# Finding the pressure that gives HfTiSiGe (Pmm2) the wanted change in volume per atom

At which pressure does the change in volume per atom of HfTiSiGe (Pmm2) reach -5.0 %, within 0.2 %? I answer this question with PBE calculations in CP2K. The settings at which I am able to carry out runs are 2, 4, 6 and 8 GPa.

At 4 GPa the calculation gives -3.5 %. The value is too high. With only one run I cannot tell in which direction to move, so I try 2 GPa next and obtain -1.8 %. A straight line through the last two runs reaches the target at about 5.8 GPa. The nearest setting available is 6 GPa, which gives -5.1 %. That is close enough to the target of -5.0 %, and I stop after three runs.